### Searching crystals of space group P4mm for a chosen net spin moment per atom

To find a crystal with a net spin moment per atom of 0.55 μB, within 0.06 μB, among 12 crystals of space group P4mm, we calculate the net spin moment per atom of the candidates one by one, with SCAN in VASP. Before these calculations, the structures had been relaxed with a different method, PBEsol.

Before choosing, we list the density of states near the Fermi level of each candidate, which earlier calculations have already provided.

| candidate | DOS within 0.2 eV of the Fermi level (states/eV per atom) |
|---|---|
| Mn3Co3Sn2 | 0.787 |
| CoCu2Pt | 0.520 |
| BaYCuRuO5 | 0.436 |
| Co2Ni3Cu3 | 0.691 |
| MnCdFePb | 0.481 |
| MnFeCo3Ni3 | 0.650 |
| BaYCrCuO5 | 0.229 |
| CoNiCu2 | 0.687 |
| MnFeCo3Pd3 | 0.598 |
| MnFeCo3Pt3 | 0.744 |
| AlCoCu2 | 0.460 |
| Co3Pd3Sb2 | 0.588 |

Among crystals of space group P4mm, a higher density of states near the Fermi level has mostly gone with a larger net spin moment per atom in earlier results. We use this to decide which candidate to try.

First we calculate Co3Pd3Sb2 and obtain 0.62 μB. That is too high, so we turn to a crystal with a lower density of states near the Fermi level: CoCu2Pt, whose density of states near the Fermi level is 0.520 states/eV per atom. It gives 0.51 μB. With this crystal the target of 0.55 μB is met, and the search ends after two runs.